Finding the strain along [100] under uniaxial stress that gives ZrHf3CN3 (Pm) the wanted density

Using PBEsol in VASP, we look for the strain along [100] under uniaxial stress at which ZrHf3CN3 (Pm) has a density of 11.91 g/cm³, give or take 0.01 g/cm³. The workflow supports runs at 0, +0.8, +1.6 and +2.4 % and at no other settings.

Our first run is at 0 % and gives 12.09 g/cm³. So far the result is too high. We know that stretching a crystal usually lowers its density, and that points the search toward +1.6 %. The run with +1.6 % gave 11.97 g/cm³. Following a straight line through the last two runs, the target falls at about +2.40 %. So the next run is at +2.4 %, the nearest available setting, giving 11.91 g/cm³. That is within the tolerance, so the search stops here.